Search over biaxial strain in the (100) plane for a given mean nearest-neighbour distance of InCuW2O8 (C2/c)

For InCuW2O8 (C2/c), the biaxial strain in the (100) plane is varied until the mean nearest-neighbour distance is within 0.001 Å of 1.892 Å. The runs use PBEsol in VASP. Results can be obtained for -2.4, -1.2, 0, +1.2 and +2.4 %, and for no setting in between or beyond.

Starting at 0 %, the result is 1.899 Å. So far the result is too high. It is known that stretching a crystal usually moves its atoms apart. This points to −2.4 % as the next setting, and it gives 1.893 Å. The result lies close enough to the target of 1.892 Å, so no further run is needed.